The task is to find, among 9 crystals of space group P-4m2, a crystal with a maximum atomic spin moment of 2.927 μB give or take 0.100 μB. We work through the candidates one by one, using PBEsol in the unnamed code.

Here are the values of mean nearest-neighbour distance for the candidates, known from earlier calculations.

| candidate | mean nearest-neighbour distance (Å) |
|---|---|
| Fe3C2F | 1.9768 |
| Mn3In2Re3C2 | 2.1549 |
| Cr3AgN | 2.0921 |
| FeCo3Ni3Pt | 2.4745 |
| V3Fe3Co2 | 2.4324 |
| Fe2Co3Pt3 | 2.5692 |
| MnZnTe2 | 2.6360 |
| Hf3VO8 | 2.0207 |
| Sm2AgAuSb4 | 2.9960 |

Earlier results for crystals of space group P-4m2 show that those with a larger mean nearest-neighbour distance mostly have a larger maximum atomic spin moment as well. We use this to guide the choice among the candidates.

Starting with Cr3AgN, we find a maximum atomic spin moment of 1.821 μB. The result is below the target. We therefore move to a larger mean nearest-neighbour distance and try V3Fe3Co2 (2.4324 Å), which gives 2.271 μB. A straight line through the last two results puts the target at a mean nearest-neighbour distance of about 2.9285 Å. Of the candidates left, Sm2AgAuSb4 comes nearest (2.9960 Å), and it gives 5.526 μB. From a straight line through the previous two results, the target should sit at a mean nearest-neighbour distance near 2.5460 Å. The best match left is Fe2Co3Pt3, whose mean nearest-neighbour distance is 2.5692 Å, and it gives 2.955 μB. That makes this crystal the one we wanted, and the search is done.